### Pressure needed for a target lattice parameter a of GaBPN (P3m1)

This search varies the pressure for GaBPN (P3m1). The target lattice parameter a is 2.573 Å, within 0.001 Å. Each run is a calculation with rev-vdW-DF2 in Quantum ESPRESSO 7.5. Runs are possible only at 0, 2, 4 and 6 GPa.

First run at 0 GPa. Result: 2.592 Å.

The value so far is too high. Since pressure usually shortens the lattice parameters, the next setting is 4 GPa. It gives 2.573 Å.

This is close enough. The search stops.